The goal is to find the strain along [0001] under uniaxial stress that gives Si2Ge5Sn3 (R3m) a volume per atom of 26.95 Å³, within 0.02 Å³. Calculations with PBE in VASP 6.6.1 are used for this. The calculations can only be done at -0.8, 0, +0.8 and +1.6 %.

I started at 0 %. This gives 26.69 Å³. So far the result is too low. Since stretching a crystal usually gives it more volume, the next setting should be +1.6 %. The run with +1.6 % gives 26.96 Å³. This result is within the tolerance of the target. The search ends here. Interpolation between the runs suggests that 26.95 Å³ is reached exactly at about +1.541 %.